## Matching a required formation energy within a set of crystals that contain niobium

Which of 10 crystals that contain niobium has a formation energy of -0.7669 eV/atom, within 0.0300 eV/atom? This was determined by calculating the formation energy of one candidate at a time in VASP 6.6.1 with PBE+D3(BJ).

From earlier calculations, mean nearest-neighbour distance is available for every candidate and is given in the table below.

| candidate | structure | mean nearest-neighbour distance (Å) |
|---|---|---|
| NbReTe2Se2 | P3m1 | 2.62 |
| NbV3Se4S4 | P-6m2 | 2.43 |
| NbWSe3S | Cm | 2.49 |
| NbMoTe2Se2 | P3m1 | 2.63 |
| TaNbO4 | Cm | 2.03 |
| TaNbTe2Se2 | P3m1 | 2.66 |
| NbW2MoSe5S3 | Pm | 2.46 |
| NbGaSe2S2 | P3m1 | 2.50 |
| NbMoS4 | P-6m2 | 2.43 |
| ZrHfNb2S8 | P2/m | 2.49 |

Earlier results for crystals that contain niobium indicate that those with a larger mean nearest-neighbour distance mostly have a higher formation energy, and the choice was guided by this.

A first calculation for NbReTe2Se2 yields -0.3078 eV/atom.

As the result is above the target, NbWSe3S was chosen next for its smaller mean nearest-neighbour distance (2.49 Å). This gives -0.7834 eV/atom.

The result lies within tolerance, so this is the crystal being searched for.